**Finding the strain along [100] under uniaxial stress at which MgSiN2 (Pna2_1) reaches a target band gap**

The question here is at which strain along [100] under uniaxial stress the band gap of MgSiN2 (Pna2_1) reaches 4.04 eV, within 0.01 eV. Calculations with PBEsol in SIESTA are used to answer it. Before these calculations, all structures were relaxed with PBE. Within this work, runs are possible at -2, -1, 0, +1 and +2 % and at no other settings.

First, 0 % is tried, giving 3.99 eV. This is too low, and a single run does not show which way to go, so a second run is made at +1 %. It gives 3.93 eV. Linear estimation from the last two runs gives about −0.8 %. Of the available settings, −1 % lies nearest, and it yields 4.04 eV. The tolerance is satisfied at this point, which concludes the search.